We search 11 crystals of space group C2/m for one with a formation energy of −1.733 eV/atom, within 0.060 eV/atom. One candidate at a time is calculated with r2SCAN in VASP. Before choosing, we collect what is already known. Earlier calculations provide the mean nearest-neighbour distance for each candidate:

```
candidate  mean nearest-neighbour distance (Å)
ZrPt2SnS8                                2.435
Ag3Mo5                                   2.601
TiRu3O8                                  1.940
Zr2Ti3N5                                 2.139
ZrNbW2C4                                 2.179
ScCN                                     1.634
WMo3N4                                   2.161
Sc2Sn2O7                                 1.972
Ti2VCrC4                                 2.088
Hf4Ta3C7                                 2.258
Hf2SiGe                                  2.695
```

The choice is guided by earlier results for crystals of space group C2/m. In these, the crystals with a larger mean nearest-neighbour distance mostly also have a higher formation energy.

Starting with ZrPt2SnS8, we obtain −0.740 eV/atom.

The value exceeds the target, so a crystal with a smaller mean nearest-neighbour distance comes next. For Ti2VCrC4, with 2.088 Å, the result is −0.612 eV/atom.

For Ti2VCrC4, the value went the wrong way, contrary to the rule of thumb. This shows that the mean nearest-neighbour distance is not the only factor. We continue. To lower the result, we choose a smaller mean nearest-neighbour distance. The candidate TiRu3O8 (1.940 Å) gives −1.696 eV/atom.

So the answer is TiRu3O8, with −1.696 eV/atom, found after three runs.